# Search for the biaxial strain in the (010) plane that yields a target in-plane stress in ZrHf2NbO8 (Pmm2)

This search addresses the biaxial strain in the (010) plane at which ZrHf2NbO8 (Pmm2) attains an in-plane stress of 4.575 GPa (tolerance 0.900 GPa), using VASP at the LDA level. Runs could be performed at -2.4, -1.2, +1.2 and +2.4 % only.

An initial run at +2.4 % yields 7.590 GPa.

The value obtained so far was too high. Since more stretching needs more tensile stress, the search was moved to +1.2 %, where 4.107 GPa was obtained.

The tolerance is therefore satisfied, and the search was completed after two runs.

If the runs are interpolated, exactly 4.575 GPa is reached at about +1.36 %.